**Finding the right thickness of a film with (10-10) faces for a chosen mean nearest-neighbour distance in Ti3Be2Ga (P-3m1)**

At which thickness of a film with (10-10) faces does the mean nearest-neighbour distance of Ti3Be2Ga (P-3m1) reach 2.4440 Å, within 0.0030 Å? Calculations with PET-MAD-S 1.6 in UPET 0.3.1 can answer this. Runs were possible at a fixed set of settings only. These were 3.7, 7.3, 11 and 14.6 Å.

We start at 3.7 Å. The result is 2.3864 Å. The search began at an extreme setting. The result came out too low. Only settings on one side can raise it, so 11 Å is next. The new value is 2.4516 Å. Somewhere between 3.7 Å and 11 Å is the right setting. We test 7.3 Å and get 2.4451 Å. That meets the target of 2.4440 Å, so the search is over.